Locating a crystal with a given mean nearest-neighbour distance among crystals of space group R-3m

The task is to find, among 13 crystals of space group R-3m, one with a mean nearest-neighbour distance of 2.304 Å within 0.040 Å. Candidates are calculated one after another using SevenNet-0 in SevenNet 0.13.0. Each candidate is listed below together with its mean atomic mass, which is known in advance.

\begin{tabular}{lr}
\hline
candidate & mean atomic mass (u) \\
\hline
Co3Ir & 92.25 \\
Pb2SeS & 131.36 \\
Eu2SeO & 99.72 \\
Zr3Ge3N8 & 43.12 \\
Mg2Mn3AlSe8 & 62.30 \\
Al4Co & 33.37 \\
NiRuGe4 & 75.05 \\
Ba3Ta2O8 & 69.38 \\
TlBiS2 & 119.37 \\
MnFeCo3Ni3 & 57.96 \\
Ti2NO & 31.43 \\
Al4CoAgRu2 & 59.61 \\
CoNi3Si8 & 38.31 \\
\hline
\end{tabular}

Previous work on crystals of space group R-3m shows that a higher mean atomic mass mostly comes with a larger mean nearest-neighbour distance, which gives us a sensible order in which to try the candidates.

For MnFeCo3Ni3, the first candidate, the calculated mean nearest-neighbour distance is 2.502 Å. To bring the value down, we pick a crystal with a lower mean atomic mass: CoNi3Si8, at 38.31 u. This gives 2.326 Å. The target of 2.304 Å is met within the tolerance, so this is the crystal we wanted.